Calculations with SevenNet-l3i5 in SevenNet are used to find, among 13 crystals that contain gallium, one with a bulk modulus of 77.0 GPa within 6.0 GPa. Each calculation treats a single candidate.

The following table lists the candidates together with their mean nearest-neighbour distance, taken from earlier calculations.

| candidate | structure | mean nearest-neighbour distance (Å) |
|---|---|---|
| Al2GaInSb4 | R3m | 2.710 |
| BaGa2Si2O8 | P-3 | 1.747 |
| Cs4NbGaBr12 | R-3m | 2.819 |
| GaAlN2 | P3m1 | 1.922 |
| GaAlAs2 | P-4m2 | 2.488 |
| Ga3In2N5 | R3m | 2.016 |
| YSc2GaN4 | I4/mmm | 2.184 |
| Al3GaSb2P2 | P-4m2 | 2.494 |
| Al2Ga3InP6 | Pm | 2.393 |
| Al3GaAg4O8 | R-3m | 1.994 |
| Ga5Sb2PN2 | Cm | 2.162 |
| AlGa3In2Sb3As3 | P1 | 2.592 |
| HfGa2Cu2SnO8 | Imm2 | 2.026 |

Within crystals that contain gallium, those with a larger mean nearest-neighbour distance have in earlier results mostly shown a lower bulk modulus. The next candidate is chosen with this in mind.

The first calculation, for Ga3In2N5, yields a bulk modulus of 149.4 GPa. Since the value is too high, the search moves to a larger mean nearest-neighbour distance and takes Al2Ga3InP6 (2.393 Å), which yields 71.7 GPa. The result for Al2Ga3InP6, 71.7 GPa, meets the target of 77.0 GPa. The search ends after two runs.